Here I determine, with PBE calculations in CP2K, the strain along [110] under uniaxial stress at which NaF (rock salt) has a mean nearest-neighbour distance of 2.344 Å within 0.001 Å. My calculations cover -3, -2, -1 and 0 % and nothing else.

Starting at 0 %, I get 2.352 Å. The last result was too high. Since stretching a crystal usually moves its atoms apart, the target lies toward -1 %, and that run gave 2.344 Å. This is within the tolerance, so I stopped after two runs.